# Tuning the Fermi velocity of Ce3Tl (Cu3Au type) by varying the biaxial strain in the (001) plane

At which biaxial strain in the (001) plane does the Fermi velocity of Ce3Tl (Cu3Au type) reach 1.25 ×10⁵ m/s, within 0.01 ×10⁵ m/s? Answered by PBEsol calculations in VASP 6.6.1. The settings are limited to 0, +1, +2 and +3 %.

First run at +3 %: 1.15 ×10⁵ m/s. Value too low at the extreme setting of the first run. That leaves settings on one side only. Next: +2 %, giving 1.19 ×10⁵ m/s. Not yet there, so further on to 0 %: 1.25 ×10⁵ m/s. This is within tolerance, and the search ends after three runs.